At what strain along [11-20] under uniaxial stress does the band gap of SnSeS (P3m1) reach 0.48 eV, within 0.02 eV? Calculations with LDA in FLEUR answer this. All crystal structures had been relaxed with PBE+D3(BJ) before these calculations. The available settings are 0, +1.2, +2.4 and +3.6 %. No others can be computed.

A first calculation at +3.6 % gives 0.27 eV. The result is too low, and the first run sat at the edge of the range. So only one direction is left. Running +2.4 % gives 0.38 eV.

A straight line through the last two runs reaches the target near +1.3 %. The nearest available setting is +1.2 %, which gives 0.48 eV. That is within the tolerance, so no further run is needed. Total: three runs.